Here is how I searched the 16 crystals that contain platinum for one with a volume per atom of 17.7 Å³, to within 0.5 Å³. Each volume per atom was calculated separately with PBE+U in VASP. The mean atomic mass, which did not need calculating, is given for each candidate in the table below.

\begin{tabular}{lr}
\hline
candidate & mean atomic mass (u) \\
\hline
Li2MnPtF7 (Imma) & 36 \\
Gd3InAu2Pt (Pnma) & 168 \\
EuIn2Tl2Pt4 (P6\_3/mmc) & 175 \\
RbVPtF6 (Imma) & 49 \\
GdPtGe2 (Immm) & 124 \\
Gd6GaPt2 (Immm) & 156 \\
Ca2GdPt3As3 (I4\_1md) & 116 \\
Gd6Al4Pt13 (Im-3m) & 156 \\
EuPt2S3 (P4\_12\_12) & 106 \\
MnPt2O4 (spinel) & 73 \\
Gd2PtB10 (Pbam) & 48 \\
Ca7FePt2O12 (R32) & 42 \\
Eu2In16Pt3Rh4 (Cmmm) & 126 \\
NaVPtF6 (P4\_2nm) & 43 \\
Gd2Al6PtSi4 (R-3m) & 60 \\
Cr2NiPtO6 (Cmmm) & 45 \\
\hline
\end{tabular}

For crystals that contain platinum, earlier results show the mean atomic mass and volume per atom mostly rise together: where the mean atomic mass is higher, the volume per atom is mostly larger as well. That guided the choice.

I started with Gd2Al6PtSi4, whose volume per atom came out at 19.8 Å³. To bring the value down, the next candidate needed a lower mean atomic mass, so I took Li2MnPtF7 (36 u), which gave 13.6 Å³. The last two results, joined by a straight line, point to a mean atomic mass of about 52 u. Among the remaining crystals RbVPtF6 is closest, with 49 u, and it gave 17.1 Å³. The short answer is that we did not find it. Everything we have computed points to a mean atomic mass between 49 u and 60 u, and the rule guiding the search says the same, yet no remaining candidate sits in that interval. Across all three runs, the result that came closest was that of RbVPtF6, with 17.1 Å³.